Finding the biaxial strain in its plane that gives WSe2 (single layer) a chosen mean nearest-neighbour distance

We want the mean nearest-neighbour distance of WSe2 (single layer) to come to 2.5656 Å, within 0.0010 Å, and ask which biaxial strain in its plane achieves this. The answer comes from SevenNet-l3i5 calculations in SevenNet. The choice is restricted to 0, +1, +2 and +4 %, since these are the only settings at which a run can be made.

Starting at 0 %, we find 2.5522 Å.

So far the value is too low. Physics gives a clear hint here: stretching a crystal usually moves its atoms apart. Following that hint, we move to +2 % and obtain 2.5654 Å. This is within the tolerance, and the search ends here after two runs.